Task: among 9 crystals of space group Pnma, find one with a minimum direct gap of 0.999 eV, within 0.100 eV. I compute one candidate at a time, using PBEsol in VASP 6.6.1. The structures were relaxed beforehand with PBE. The mean atomic mass is known in advance for all candidates:

```
candidate,mean atomic mass (u)
BaCO3,39
TiSO5,23
AlHO2,15
TlAgTe,147
BaZrS3,65
MgCO3,17
SrCO3,30
HfSeO5,48
CaCO3,20
```

Previous results for crystals of space group Pnma link mean atomic mass and minimum direct gap. Those with a higher mean atomic mass mostly have a smaller minimum direct gap, and I choose on that basis. Starting with TiSO5: 2.115 eV. Too high. Moving to a higher mean atomic mass, the next choice is HfSeO5 (48 u), which yields 2.692 eV. Against expectation, HfSeO5 ends up further from the target. Other things besides the mean atomic mass matter. I carry on. The next candidate, BaZrS3, was chosen for its higher mean atomic mass of 65 u, because the previous value was too high. It gave 0.963 eV. That is the crystal sought. I needed three runs to find it.